The task is to locate the pressure for which the mean nearest-neighbour distance of Lu2Ge2O5 (P-3m1) equals 2.2527 Å, with a tolerance of 0.0020 Å. All runs use PBEsol in CP2K. Calculations are available only at 0, 2, 4 and 8 GPa, so the question can be answered only for these settings.

Starting at 0 GPa, the calculation returns 2.2612 Å. Given that pressure usually brings the atoms closer together, and that the present value is too high, the setting 2 GPa follows. Its result is 2.2521 Å. In total two runs were needed, as this result falls within the tolerance. From interpolation between the runs, a value of exactly 2.2527 Å is expected at about 1.87 GPa.